Goal: a band gap of 3.752 eV, within 0.100 eV, among 13 crystals of space group P2/m that contain oxygen. Candidates are calculated singly with PBEsol in VASP.

Previous calculations supply the formation energy for all candidates. They are collected in the following table.

```
candidate,formation energy (eV/atom)
ZrHf3O8,-3.5967
GaCd4CuO6,-1.0560
GaIn3Cu4O8,-1.2192
HfGe3O8,-2.2052
Cr3MoO8,-2.0300
Na3Cr3GeO8,-1.9539
Hf2SiGeO8,-2.8512
Mg6SO5,-2.4343
TiRu2WO8,-1.8449
LuYO3,-3.6082
Cd4SiGeO8,-1.5734
TiSi3O8,-2.8677
HfZn4SnO8,-1.9573
```

For crystals of space group P2/m that contain oxygen, earlier results link formation energy and band gap: where the formation energy is higher, the band gap is mostly smaller. This trend guides the choice. Starting with Cr3MoO8, the band gap comes out as 0.000 eV. The result is too low. With a lower formation energy of -3.6082 eV/atom, LuYO3 is next and gives 3.958 eV. Joining the last two results by a straight line gives a formation energy of about -3.5261 eV/atom. Among those left, ZrHf3O8, at -3.5967 eV/atom, is nearest. Its result is 3.733 eV. This crystal is the one sought, and the search ends.